**Selection of crystals of space group C2/m by volume per atom**

This memo describes a search among 13 crystals of space group C2/m for one with a volume per atom of 12.2 Å³, within 0.6 Å³. Candidates are calculated one by one with PBEsol in the unnamed plane-wave code.

Known values of the mean atomic mass for the candidates are as follows.

| candidate | mean atomic mass (u) |
|---|---|
| MnCo2Ni3 | 58 |
| Ca2Ge3O8 | 33 |
| Mg2As2O7 | 28 |
| SrHfC4 | 52 |
| SiSn | 73 |
| Nb2AlN3 | 42 |
| Sr2Nb2O7 | 43 |
| PbSbS2Br | 95 |
| Sr4RhSbO8 | 50 |
| Mg2Nb2O7 | 31 |
| YSc3Al2N6 | 30 |
| Na3Li3CdBr8 | 56 |
| ScAl2Cu3O6 | 32 |

Previous results for crystals of space group C2/m suggest that a higher mean atomic mass is mostly accompanied by a larger volume per atom. The next candidate is chosen on this basis.

For SrHfC4, the first candidate, the calculated volume per atom is 13.4 Å³.

The result lies above the target, so Sr4RhSbO8 is taken next because of its lower mean atomic mass of 50 u. It gives 14.1 Å³.

The value for Sr4RhSbO8 departs from the target in the direction opposite to that expected. Factors other than the mean atomic mass are therefore involved. The search is continued. Since the result exceeds the target, the next candidate should have a lower mean atomic mass. This is Sr2Nb2O7 (43 u), which gives 17.6 Å³.

The result for Sr2Nb2O7 moved away from the target, contrary to the rule of thumb. This indicates that the mean atomic mass is not the sole factor. The search continues. With the result too high, a candidate with a lower mean atomic mass is selected, namely Mg2As2O7 at 28 u. It yields 11.9 Å³.

This is the crystal that was sought, and the search ends.